## The change in volume per atom of cadmium-doped crystals and the search for a target value

We search 14 cadmium-doped crystals for a change in volume per atom of 1.23 %, within 0.20 %, and calculate the change in volume per atom for one candidate at a time with PET-OMat-S in UPET.

Earlier calculations supply the distance to the site's neighbours for all candidates, and I list them here.

```
candidate  crystal structure                                                                 defect  mean distance to neighbours (Å)
La2SO2                 P-3m1                                             Cd-doped, cell of 30 atoms                            2.490
CaLiIrH6               F-43m                                             Cd-doped, cell of 36 atoms                            2.625
Sr2TlAsI2              P-6m2  Cd-doped, +0.75% biaxial strain in the (0001) plane, cell of 24 atoms                            3.728
CaAl2            cubic Laves                                             Cd-doped, cell of 48 atoms                            2.892
Al5Ni3                  C2/m                                             Cd-doped, cell of 32 atoms                            2.749
NaCu2            cubic Laves                                             Cd-doped, cell of 24 atoms                            2.691
GaInN2                 I-42d                                             Cd-doped, cell of 32 atoms                            2.224
Bi                      R-3m                                             Cd-doped, cell of 32 atoms                            3.350
In6Sb5As               P-4m2                                             Cd-doped, cell of 24 atoms                            2.843
AlGaIn2O6              P-6m2                                             Cd-doped, cell of 30 atoms                            2.318
Sc3GaO6                  R-3                                             Cd-doped, cell of 40 atoms                            2.284
CaLiSn                 P-6m2                                             Cd-doped, cell of 36 atoms                            2.909
Ga3In5Ir4              P-43m                                             Cd-doped, cell of 24 atoms                            2.808
GaBO3                   R-3c                                             Cd-doped, cell of 40 atoms                            2.267
```

For cadmium-doped crystals, earlier results link a larger distance to the site's neighbours to a smaller change in volume per atom in most cases, and this guides the choice.

The search opens with Cd-doped CaAl2, which gives 0.62 %.

To raise the result, we look for a crystal with a smaller distance to the site's neighbours. Cd-doped Al5Ni3, at 2.749 Å, gives 1.67 %.

A linear estimate from the last two results points to a distance to the site's neighbours of about 2.809 Å. Cd-doped Ga3In5Ir4 comes closest among those left, with 2.808 Å, and gives 1.17 %.

The search stops here, after three runs, because this crystal meets the target closely enough.